We look for a crystal with a width of the top valence band of 1.09 eV within 0.07 eV among 11 crystals that contain bromine. Each candidate gets its own PBE calculation in the unnamed code.

The table below lists the volume per atom for each candidate, taken from earlier calculations.

<table>
<tr><th>candidate</th><th>volume per atom (Å³)</th></tr>
<tr><td>SrBr2 (anatase)</td><td>44.1</td></tr>
<tr><td>CsPbBr3 (cubic perovskite)</td><td>43.3</td></tr>
<tr><td>LiBr (rock salt)</td><td>20.9</td></tr>
<tr><td>TlBr (CsCl type)</td><td>33.3</td></tr>
<tr><td>NaBr (rock salt)</td><td>27.5</td></tr>
<tr><td>AgBr (rock salt)</td><td>24.9</td></tr>
<tr><td>CsBr (zinc blende)</td><td>68.7</td></tr>
<tr><td>BeBr2 (fluorite)</td><td>22.7</td></tr>
<tr><td>Cs2AgBiBr6 (Fm-3m)</td><td>37.8</td></tr>
<tr><td>KBr (rock salt)</td><td>37.7</td></tr>
<tr><td>RbBr (rock salt)</td><td>43.2</td></tr>
</table>

Among crystals that contain bromine, a larger volume per atom mostly goes with a smaller width of the top valence band, according to earlier results. This guides our choice of candidates. The search begins with CsBr and obtains 0.18 eV. Too low, so we turn to a smaller volume per atom and pick SrBr2 (44.1 Å³). The result is 0.31 eV. We need a smaller volume per atom and take TlBr, with 33.3 Å³. It returns 1.68 eV. A straight line through the last two results places the target at a volume per atom of about 38.0 Å³. Among the remaining candidates, Cs2AgBiBr6 comes nearest, with 37.8 Å³, and gives 1.05 eV. With this the target 1.09 eV is reached, and this crystal is our answer. The search uses four runs.